A target mean nearest-neighbour distance for BaAg2As2 (I4/mmm): search over the strain along [100] under uniaxial stress

The task is set for BaAg2As2 (I4/mmm). At which strain along [100] under uniaxial stress does its mean nearest-neighbour distance come to 2.8072 Å, within 0.0005 Å? Calculations with PET-MAD-S 1.6 in UPET 0.3.1 are used to answer this. The runs are limited to 0, +1.5, +3 and +4.5 %.

First, 0 % is tried. It gives 2.8177 Å. Too high a value was returned by the first run. That run had been made at an extreme setting. For this reason the remaining candidates all lie on one side, and +3 % is taken next. The result is 2.8106 Å.

The target is placed at about +4.4 % by a straight line through the last two runs. The run at +4.5 %, the nearest setting, gives 2.8072 Å. This lies within the tolerance of the target. The search is finished after three runs.

The table below lists each run from the text above. The order is that in which the runs were made.

```
strain (%)  mean nearest-neighbour distance (Å)
0                                        2.8177
3                                        2.8106
4.5                                      2.8072
```